**Matching a desired density of states near the Fermi level within a set of crystals that contain sulfur**

The question here is which of 10 crystals that contain sulfur has a density of states near the Fermi level of 0.271 states/eV per atom, within 0.030 states/eV per atom. The density of states near the Fermi level is calculated with PBE in ABINIT, one candidate at a time. The following table gives the known mean atomic mass for every candidate.

```json
[
  {"candidate": "Nb2Mo2Se5S (Pm)", "mean atomic mass (u)": 80},
  {"candidate": "CaRuSO2 (P4/mmm)", "mean atomic mass (u)": 41},
  {"candidate": "Ti4TeS3 (P-6m2)", "mean atomic mass (u)": 52},
  {"candidate": "Ag4TeS (R-3m)", "mean atomic mass (u)": 99},
  {"candidate": "TaInS2 (P6_3/mmc)", "mean atomic mass (u)": 90},
  {"candidate": "TiS (R-3m)", "mean atomic mass (u)": 40},
  {"candidate": "TaSnS2 (P6_3/mmc)", "mean atomic mass (u)": 91},
  {"candidate": "Hg2TeS (R3m)", "mean atomic mass (u)": 140},
  {"candidate": "CaOsS3 (cubic perovskite)", "mean atomic mass (u)": 65},
  {"candidate": "TaFePb2S6 (Fm-3m)", "mean atomic mass (u)": 84}
]
```

Earlier results help here. Among crystals that contain sulfur, those whose mean atomic mass is higher mostly have a density of states near the Fermi level that is lower, and this guides the choice.

The first candidate is TaInS2, and its density of states near the Fermi level comes out as 0.407 states/eV per atom. The result is too high. Following the rule of thumb, we pick Ag4TeS, which has a higher mean atomic mass of 99 u, and obtain 0.126 states/eV per atom. A straight line through the last two results puts the target at a mean atomic mass of about 94 u. Of the remaining candidates, TaSnS2 comes nearest with 91 u, and it gives 0.335 states/eV per atom. Here the search comes to an end without success. According to the guiding rule and the values computed so far, the wanted crystal should have a mean atomic mass from 91 u to 99 u, but no untried candidate lies in that range. The nearest result was that of TaSnS2, 0.335 states/eV per atom.